This search aimed to find the biaxial strain in the (001) plane that brings the mean nearest-neighbour distance of MnFeNi5Pt (Pmmm) to 2.5079 Å, within 0.0040 Å. All runs used PET-OMat-S in UPET. Calculations could be set up at -4.5, -3, -1.5 and 0 % and at no other settings.

The search began at −1.5 %. The result was 2.4949 Å. Because stretching a crystal usually moves its atoms apart and the last result was too low, the next setting followed directly: 0 %. Its run gave 2.5061 Å. The value was within the tolerance, so we stopped after two runs.